This section follows a search for the biaxial strain in the (0001) plane that gives SiC (P6_3mc) a minimum direct gap of 3.234 eV, within 0.005 eV, the minimum direct gap being calculated with PBE in VASP. At our disposal are runs at the settings -2.4, -1.6, -0.8 and 0 % and at no others, and it is within this set that the answer has to be found.

The first run, at 0 %, gives 3.340 eV. The search began at an end of the available settings, where the result proved too high. With every remaining option on the opposite side, the natural next step was -1.6 %, and it produced 3.277 eV.

A linear estimate from the last two results places the target at about -2.69 %, so the next run is made at -2.4 %, the closest setting available, and gives 3.232 eV. This meets the target 3.234 eV within the tolerance, which concludes the search after three runs.